# Tuning the band gap of KCl (rock salt) through the thickness of a film with (110) faces

The band gap of KCl (rock salt) is to be brought to 4.91 eV, within 0.01 eV, by choosing the thickness of a film with (110) faces. Calculations use r2SCAN in the unnamed plane-wave code. Only the settings 6.8, 11.3, 15.8 and 20.3 Å are available for calculation.

A first calculation at 11.3 Å gives 5.12 eV. The value lies too high. To find which way to go, the next run is at 6.8 Å, and it gives 4.91 eV. The deviation from 4.91 eV is within the tolerance. In total, the search took two runs.